## Adjusting pressure to reach a target minimum direct gap in PdS (P4_2/m)

To find the pressure at which PdS (P4_2/m) has a minimum direct gap of 0.30 eV within 0.01 eV, runs at several settings are calculated with r2SCAN in VASP. Calculations are available only at 0, 3, 6 and 12 GPa.

A first run at 6 GPa yields 0.32 eV. As the value exceeds the target and the direction is not yet known, the next run is at 12 GPa. It gives 0.36 eV. The last two runs, joined by a straight line, point to about 3.0 GPa. The nearest setting on offer is 3 GPa. It gives 0.30 eV. Since the value is now within the tolerance, no further runs are needed. The search took three runs in all.